### Screening films with (001) faces for a target ionisation energy

PBE calculations in CP2K, one candidate at a time, are used to find which of 10 films with (001) faces reaches an ionisation energy of 5.28 eV within 0.08 eV. Each candidate's mean nearest-neighbour distance, taken from earlier calculations, is listed in the table.

```
candidate        crystal structure                     film  mean nearest-neighbour distance (Å)
CaMoO4(001)                 I4_1/a                   11.6 Å                               1.8979
Hg(001)                        bcc                    7.6 Å                               3.4810
LaTaO4(001)                   C2/m                   14.2 Å                               1.9981
BiVO4(001)                  I4_1/a                   11.8 Å                               1.8387
Ca3Pb2Br10(001)                  –  11 Å, Pb at the surface                               2.8882
MgO(001)                 rock salt                    6.3 Å                               2.1416
Ca3Sn2Br10(001)                  –  11 Å, Sn at the surface                               2.8604
RhO2(001)                   rutile                    6.2 Å                               1.9073
TaNO(001)                   P2_1/c                   10.3 Å                               1.9589
RbF(001)                 rock salt                   11.5 Å                               2.8192
```

For films with (001) faces, earlier results link a larger mean nearest-neighbour distance mostly to a lower ionisation energy. This guides the selection.

Ca3Pb2Br10(001) is tried first, with an ionisation energy of 6.20 eV. The result exceeds the target. Next is Hg(001), with a larger mean nearest-neighbour distance of 3.4810 Å, which yields 5.27 eV. The search stops here: this is the crystal sought.